### Screening crystals of space group Cm by maximum zone-centre phonon frequency without LO shift

The task is to pick from 10 crystals of space group Cm the one whose maximum zone-centre phonon frequency without LO shift is 429.4 cm⁻¹, to within 20.0 cm⁻¹. Each candidate in turn is calculated with MACE-MPA-0, using MACE.

The candidates and their known mean atomic mass are as follows.

```
candidate      mean atomic mass (u)
La3Al3N2O6                       44
CoNiPd2                          83
ZnSn5O6                          63
B5AsP2N2                         22
BaSrSb2O6                        56
Ca2Si2AsP2Cl3                    38
AlGa4BAs6                        64
Bi2Sb2Te5Se                     138
Pt8Si7Ge                        114
Al3Cu4AgPt2                      83
```

A guide for crystals of space group Cm: when the mean atomic mass is higher, the maximum zone-centre phonon frequency without LO shift is mostly lower. Earlier results show this. First comes BaSrSb2O6, with a result of 601.6 cm⁻¹. This lies above the target. We move to a higher mean atomic mass and pick CoNiPd2 (83 u). It gives 230.5 cm⁻¹. Assuming a straight line through the last two results, the target lies at a mean atomic mass of about 69 u. We pick AlGa4BAs6, whose mean atomic mass of 64 u is closest, and get 426.8 cm⁻¹. This crystal fits. No further candidate is needed.